This entry follows a search among 9 crystals of space group Cc for a band gap of 2.152 eV, to within 0.060 eV. Each candidate was calculated in turn with PBE in CP2K. For each candidate the mean atomic mass is already known. It is listed here.

| candidate | mean atomic mass (u) |
|---|---|
| Ga2BP3 | 41 |
| GaIn2Sb3 | 111 |
| Ga2SeS2 | 57 |
| Al2GaP3 | 36 |
| Mg2ScVO6 | 24 |
| Al3As2P | 44 |
| YMg2VO6 | 28 |
| InSbTe3 | 124 |
| SbPO5 | 33 |

The choice is guided by earlier results for crystals of space group Cc. In these, crystals with a higher mean atomic mass mostly have a smaller band gap. First in line is Al3As2P. Its band gap is 1.521 eV. Too low, so we looked for a lower mean atomic mass. The choice is Mg2ScVO6, whose mean atomic mass is 24 u, and the result is 2.207 eV. So this is the crystal we were after, and no further candidates need checking.